For MgZnCd2O4 (Pm), we look for the biaxial strain in the (001) plane that brings the density to 5.54 g/cm³, allowing a tolerance of 0.01 g/cm³. Each run is a PBEsol calculation in VASP 6.6.1. For this question, results are available only for 0, +1.2, +2.4 and +3.6 %.

We start with 0 % and obtain 5.70 g/cm³.

The result is too high. Physics helps with the next choice here: stretching a crystal usually lowers its density. Following this, we move to +1.2 %, which gives 5.64 g/cm³.

Fitting a straight line to the last two points, we expect the target at roughly +3.2 %. The closest available choice, +3.6 %, yields 5.53 g/cm³.

The result is within the tolerance of the target value, so no further runs are needed. In total the search took three runs.